# Picking a crystal by its mean nearest-neighbour distance from crystals of space group R-3m

Which of these 12 crystals of space group R-3m has a mean nearest-neighbour distance of 2.082 Å, within 0.050 Å? We calculate the mean nearest-neighbour distance for one candidate at a time, using PBE in CP2K.

Before we start, the table shows the known mean atomic mass of every candidate.

```
candidate  mean atomic mass (u)
HfTiO4                    48.39
K4PdPtF12                 38.10
PtPbH6                    51.04
Al4CoMo                   43.80
CdPb3Se4                 131.24
Ag2ICl                    94.52
ScAl2GaN4                 28.08
Hf5CO4                    96.85
CaCN2                     20.03
Ga5Co2Ru3                 76.97
NbAl                      59.94
Y2ScAlN4                  38.22
```

Here is a helpful pattern from earlier results: among crystals of space group R-3m, the mean atomic mass and the mean nearest-neighbour distance mostly rise together. So we let the mean atomic mass guide our choice. The first candidate is Hf5CO4, which gives 2.254 Å. To bring the value down, we go to a crystal with a lower mean atomic mass: Ga5Co2Ru3, at 76.97 u. This gives 2.517 Å. Ga5Co2Ru3 moved us away from the target, which the rule of thumb did not predict. This shows that the mean atomic mass is only part of the story. We continue the search. To bring the value down, we go to a crystal with a lower mean atomic mass: Al4CoMo, at 43.80 u. This gives 2.454 Å. Since the result is too high, the next candidate should have a lower mean atomic mass. We take ScAl2GaN4 (28.08 u) and get 2.099 Å. So this is the crystal we were looking for, and the search stops here after four runs.